**Selecting from crystals of space group P3m1 that contain arsenic by longitudinal speed of sound**

Which of 9 crystals of space group P3m1 that contain arsenic has a longitudinal speed of sound of 4.309 km/s, within 0.070 km/s? We calculate the longitudinal speed of sound candidate by candidate with PET-MAD-S 1.6 in UPET 0.3.1.

Each candidate comes with a known mean atomic mass, as listed here:

| candidate | mean atomic mass (u) |
|---|---|
| B3SbAsP | 43 |
| Ga3As2N | 62 |
| Ga3AsPN | 55 |
| Al3SbAsP | 51 |
| Ga3SbAsP | 73 |
| In4Sb2AsP | 101 |
| Al2BiAs | 84 |
| In3SbAsP | 95 |
| BeGeAs2 | 58 |

Among crystals of space group P3m1 that contain arsenic, a higher mean atomic mass has mostly gone together with a lower longitudinal speed of sound in earlier results, and the search makes use of this.

1. We begin with Ga3As2N and find 5.040 km/s.
2. Since the result is too high, we go to a higher mean atomic mass: Ga3SbAsP, at 73 u, gives 4.726 km/s.
3. A linear estimate from the last two results places the target near a mean atomic mass of 88 u. We take Al2BiAs, the closest remaining candidate at 84 u, and obtain 4.275 km/s.

This crystal matches the target of 4.309 km/s, and the search stops after three runs.